I look for the pressure that gives Al2GaSb2As (Imm2) a density of 4.61 g/cm³, within 0.02 g/cm³. Method: PBEsol, run in VASP 6.6.1. Runs are possible at 0, 1.5, 3, 4.5 and 6 GPa only.

I begin with 0 GPa and get 4.54 g/cm³.

I need to correct a value that is too low. Given that pressure raises the density, the setting to try is 1.5 GPa. It yields 4.66 g/cm³.

The results for 0 GPa and 1.5 GPa lie on either side of 4.61 g/cm³, and these two settings are neighbours. Both are outside the tolerance, so the search stops here. 1.5 GPa comes closest, with 4.66 g/cm³. A linear estimate gives 0.9 GPa for the target.